Here we want to know what biaxial strain in the (100) plane brings the in-plane stress of Ti2NbVO8 (Pmmm) to 2.8 GPa, within a tolerance of 0.5 GPa. Each step is a calculation with SevenNet-0 using SevenNet. For this question, the allowed settings are -2, -1, +1 and +2 %. A run at any other setting is not possible.

To begin, a run at -1 % yields -2.8 GPa.

So far the value is too low. Since more stretching needs more tensile stress, the next setting should lie on the side this points to, so we try +2 %. It gives 5.2 GPa.

Next, we draw a straight line through the last two points. It meets the target near +1.1 %, so we run at +1 %, the closest setting, and get 2.7 GPa.

Here the result matches the target of 2.8 GPa within the tolerance, and the search ends.